For Sb4Te3Se3 (Pmn2_1), the strain normal to the plane should reach 1.1 %, give or take 0.1 %. The setting varied is the biaxial strain in the (010) plane, and each run uses PET-MAD-S 1.6+D3(BJ) in UPET 0.3.1. Runs are available only at the following settings: -1, -0.5, +0.5 and +1 %.

A first run at +0.5 % yields −0.6 %. Going to −0.5 % is the natural next step, because the value is too low and a crystal that is stretched in a plane usually gets thinner across it. The run at −0.5 % gives 0.5 %. A linear estimate based on the last two runs suggests −1.05 %. Since −1 % is the nearest setting available, that is where the next run goes. It gives 1.2 %. That falls within the tolerance, which completes the search in three runs.